For ZnSnO3 (R3c), a band gap of 1.037 eV is wanted, within 0.006 eV. The biaxial strain in the (0001) plane that gives it is found from rev-vdW-DF2 calculations in CP2K 2026.2. Only the settings -3.6, -2.4, -1.2 and 0 % are available for runs.

At -3.6 %, a first value of 1.067 eV is obtained.
Too high a value was returned by the first run. That run had been made at an extreme setting. For this reason the remaining candidates all lie on one side, and -1.2 % is taken next. The result is 1.018 eV.
The last two runs are joined by a straight line. It meets the target at about -2.1 %. At -2.4 %, the nearest setting, 1.035 eV is found.
The target of 1.037 eV is therefore reached within the tolerance. The search stops here.

For reference, the runs are tabulated below in the sequence in which they were performed.

```
strain (%)  band gap (eV)
-3.6                1.067
-1.2                1.018
-2.4                1.035
```